Adjustment of the density of TiMoH (Cm) by variation of the biaxial strain in the (100) plane

This page records a search for the biaxial strain in the (100) plane that gives TiMoH (Cm) a density of 7.087 g/cm³, within 0.010 g/cm³. All runs were made with PBE in GPAW 26.7.0. Only the settings -2.4, -1.6, -0.8 and 0 % can be used for the runs.

First, 0 % is tried. This gives 6.961 g/cm³.

Because stretching a crystal usually lowers its density, a value that is too low indicates on which side the next setting should lie. The setting -0.8 % was taken and yielded 7.040 g/cm³.

The last two runs are joined by a straight line, which meets the target at about -1.28 %. The nearest setting, -1.6 %, gives 7.112 g/cm³.

The target of 7.087 g/cm³ could not be met within the tolerance. It lies between the results for -1.6 % and -0.8 %, two neighbouring settings, of which -1.6 % comes closer with 7.112 g/cm³. Interpolating linearly between the two results, 7.087 g/cm³ is reached at about -1.32 %.